This search runs through 9 crystals that contain gallium one by one. It stops at a mean nearest-neighbour distance of 2.3829 Å, within 0.0300 Å. All calculations use PBEsol in VASP.

Each candidate's mean atomic mass is listed below. No calculation is needed for it.

<table>
<tr><th>candidate</th><th>structure</th><th>mean atomic mass (u)</th></tr>
<tr><td>SrEuGa8</td><td>C2/m</td><td>79.74</td></tr>
<tr><td>ScGaB2N4</td><td>I-4</td><td>24.04</td></tr>
<tr><td>Mg2GaAgTe4</td><td>I-42m</td><td>92.08</td></tr>
<tr><td>Ga2TeS2</td><td>I4_1md</td><td>66.23</td></tr>
<tr><td>Ga3SbP2</td><td>Imm2</td><td>65.48</td></tr>
<tr><td>Al2GaSb2As</td><td>Cm</td><td>73.69</td></tr>
<tr><td>AlGa4N5</td><td>Imm2</td><td>37.59</td></tr>
<tr><td>Ga2Cu2TeS3</td><td>C2</td><td>61.29</td></tr>
<tr><td>GaIn7Sb8</td><td>P-4m2</td><td>115.47</td></tr>
</table>

Earlier results for crystals that contain gallium show a trend. Those with a higher mean atomic mass mostly have a larger mean nearest-neighbour distance. This guides the choice. First up: ScGaB2N4, with a calculated mean nearest-neighbour distance of 1.6942 Å. Too low. Al2GaSb2As, with a higher mean atomic mass of 73.69 u, comes next. It yields 2.5469 Å. The linear estimate calls for a mean atomic mass near 64.14 u. The closest remaining candidate is Ga3SbP2, with 65.48 u. The result is 2.3966 Å. This is the crystal that was looked for. The search took three runs.